For AlGa4AsP4 (Cm), the bulk modulus depends on the share of Ga replaced by In. This search finds the share of Ga replaced by In that gives a bulk modulus of 72.4 GPa, within 0.7 GPa. The calculations are done with PET-OMat-S+D3(BJ) in UPET 0.3.1. The available settings are limited to 0, 25, 50, 75 and 100 %.

At 25 %, the first run gives 76.4 GPa.

The target is lower than this result. A second point is needed to find the direction. At 50 %, the value is 72.0 GPa.

The target of 72.4 GPa is reached within the tolerance. The search stops after two runs.

Interpolation gives about 47.7 % as the setting for exactly 72.4 GPa.